## Using thickness of a film with (110) faces to steer ZnTe (zinc blende) toward a chosen mean nearest-neighbour distance

This search concerns ZnTe (zinc blende): which thickness of a film with (110) faces gives a mean nearest-neighbour distance of 2.5918 Å, within 0.0010 Å? Each run is a PBEsol calculation in the unnamed code. The settings available for the runs are 6.4, 10.7, 15 and 19.3 Å, and no others.

Run one is at 19.3 Å. It gives 2.6043 Å. The value from the first run, made at the extreme setting, is too high. With only one direction left, we take 10.7 Å next. The result is 2.5911 Å. The value lies within the tolerance of the target, so no further runs are needed.